To find the biaxial strain in the (0001) plane at which Si3Ge2Sn2C3 (R3m) attains a strain normal to the plane of -0.820 %, within 0.090 %, we performed a series of PBEsol calculations with VASP. Since runs are possible only at -2, -1, +1 and +2 %, the answer is restricted to these values.

Starting at -2 %, we obtain 0.996 %. It is known that a crystal that is stretched in a plane usually gets thinner across it. As the current result was too high, this pointed to +1 % as the next setting, and the run there gave -0.402 %.

From a linear estimate through the previous two runs, the target should lie at about +1.9 %. The closest setting that can be used is +2 %, and it gives -0.771 %. This value lies within the tolerance, so the search was complete after three runs.

The following table reports each of these runs in turn, following the order in which they were performed.

| strain (%) | normal strain (%) |
|---|---|
| -2 | 0.996 |
| 1 | -0.402 |
| 2 | -0.771 |